The question is at which biaxial strain in the (0001) plane the mean nearest-neighbour distance of Al2PN (P3m1) reaches 2.032 Å, within 0.001 Å. I answered it with calculations using PBEsol in the unnamed code. As for the grid, it covers -0.75, 0, +0.75 and +1.5 % and nothing in between, since no other settings could be run.

At 0 %, the first calculation comes out at 2.025 Å. Given that stretching a crystal usually moves its atoms apart and that the result is too low, +0.75 % is next. That run returned 2.029 Å.

Based on a straight line through the previous two runs, about +1.31 % should do it. Running at +1.5 %, the nearest option, gives 2.034 Å. Since +0.75 % and +1.5 % are adjacent settings and their results straddle 2.032 Å without either landing within tolerance, there is nothing more to try. The nearest is +1.5 %, giving 2.034 Å. Drawing a straight line between the two gives about +1.20 %.